This section determines the biaxial strain in the (001) plane at which CuInS2 (I-42d) has an in-plane stress of 0.515 GPa, to within 0.100 GPa, using PET-MAD-S 1.6 calculations in UPET 0.3.1. I could run the calculations only at the following settings: -2, -1, +1 and +2 %.

My first calculation was made at +2 % and gave 1.044 GPa.

It is known that more stretching needs more tensile stress. Because the current value was too high, this pointed to +1 % as the next setting, and the run there gave 0.526 GPa. With this value inside the tolerance, I ended the search, having made two runs.